At what biaxial strain in the (100) plane does the density of MgSnPb4S6 (P2/m) come to 6.24 g/cm³, within 0.01 g/cm³? This is settled by calculations with PBE in CP2K. Runs could be performed at 0, +0.5, +1 and +1.5 % and at no other settings.

The search starts at 0 %, which gives 6.34 g/cm³. The value so far is too high. Since stretching a crystal usually lowers its density, the next setting is +1 %, which gives 6.27 g/cm³.

A straight line through the last two runs reaches the target at about +1.43 %. The nearest available setting, +1.5 %, gives 6.24 g/cm³. This lies within the tolerance, and the search ends after three runs.